Using MACE with MACE-MPA-0, we vary the strain along a shortest lattice vector under uniaxial stress for WMoO6 (single layer) until its mean nearest-neighbour distance comes to 1.8156 Å, within 0.0008 Å. The setting can take the values -2.4, -1.2, 0, +1.2 and +2.4 %, and runs at intermediate settings are not possible.

At 0 %, the first result is 1.8233 Å. The current result is too high, and stretching a crystal usually moves its atoms apart. The search accordingly continues with -2.4 % and obtains 1.8156 Å. The result is close enough to 1.8156 Å, and no further runs are needed.